The task: find the biaxial strain in the (0001) plane that gives Zr5Al2C3 (R-3m) a mean nearest-neighbour distance of 2.4396 Å, within 0.0020 Å. We use SevenNet-l3i5 in SevenNet. Only the settings -4.5, -3, -1.5 and 0 % are available for a run, and the search stays within them.

The search begins at 0 %, which gives 2.4501 Å. At this point the value is too high. The next run uses -3 %, because stretching a crystal usually moves its atoms apart, and it gives 2.4298 Å. A straight line through the last two runs reaches the target at about -1.6 %. The nearest available setting is -1.5 %, and it gives 2.4399 Å. The result falls within the tolerance, which completes the search.